# Matching a required formation energy within crystals that contain tungsten

Among 9 crystals that contain tungsten, I looked for one with a formation energy of -2.9627 eV/atom to within 0.0400 eV/atom, running LDA in the unnamed code on one candidate after the other. Earlier calculations already provide the mean nearest-neighbour distance of all candidates:

```
candidate,structure,mean nearest-neighbour distance (Å)
Hf4W3MoSi8,Pm,2.4981
Zn6WO8,Fm-3m,2.0648
Zr4W3MoSi8,Pm,2.4586
Ti4W3MoSi8,Pm,2.4746
Ti2NbWO8,Pm,1.9380
TaNbW2Se4S4,P-6m2,2.4773
W3Mo5N8,Pm,2.1338
CrWSi2Ge2,Amm2,2.5491
WMoSe4,P-6m2,2.5062
```

Earlier results for crystals that contain tungsten show that those with a larger mean nearest-neighbour distance mostly have a higher formation energy. That guides the choice of the next candidate.

1. For WMoSe4, the first candidate, the result is -0.6699 eV/atom.
2. That is too high, so the next pick has a smaller mean nearest-neighbour distance: Ti2NbWO8, with 1.9380 Å. It gives -2.9737 eV/atom.

This is close enough to -2.9627 eV/atom, and the search ends here after two runs.